We ask at which biaxial strain in the (10-10) plane the volume per atom of Ge (P6_3/mmc) reaches 24.082 Å³, within 0.090 Å³, and answer this with PBEsol calculations in GPAW. Runs are available at 0, +1.2, +2.4 and +3.6 % and at no other settings.

A first run at 0 % returns 22.977 Å³.

The value so far is too low. Since stretching a crystal usually gives it more volume, the next run moved to +2.4 %, which gave 23.852 Å³.

Since the previous step had not gone far enough, we moved further in the same direction, to +3.6 %, which gives 24.281 Å³.

No available setting meets the tolerance. The target of 24.082 Å³ lies between the results for the neighbouring settings +2.4 % and +3.6 %, but neither is close enough. The nearer of the two is +3.6 %, at 24.281 Å³, and a straight line between the two results reaches the target at about +3.0 %.

We list the complete sequence of runs below, from first to last.

| strain (%) | volume per atom (Å³) |
|---|---|
| 0 | 22.977 |
| 2.4 | 23.852 |
| 3.6 | 24.281 |